Here we search 11 crystals that contain hafnium for one with a minimum direct gap of 2.6 eV, with a tolerance of 0.1 eV. Each step is a PBEsol calculation in VASP 6.6.1 for a single candidate.

Here is the formation energy for each candidate, as found in earlier calculations.

```
candidate,formation energy (eV/atom)
HfTiSi2O8 (I-4),-3.06
Sr2ZrHfO6 (Amm2),-3.42
Ba3ZrHf2O9 (P-3m1),-3.46
CsLuHf2O6 (Pmm2),-3.28
Hf3TiO8 (Immm),-3.49
ZrHfTiSiS8 (I-4),-1.15
HfSiGe2O8 (I-4),-2.31
Hf4CoIr3Sb4 (P-43m),-0.88
ZrHf2Pb3O9 (Cmmm),-2.60
ZrHf3S8 (Pmm2),-1.38
CaHfN2 (R-3m),-1.77
```

Earlier results tell us something helpful about crystals that contain hafnium: those with a higher formation energy mostly have a smaller minimum direct gap. We let this guide the search.

1. We start with HfSiGe2O8. The calculation gives 1.9 eV.
2. We are below the target, so we go to HfTiSi2O8, whose formation energy of -3.06 eV/atom is lower. This gives 2.6 eV.

This lies within the tolerance, so the search ends with this crystal.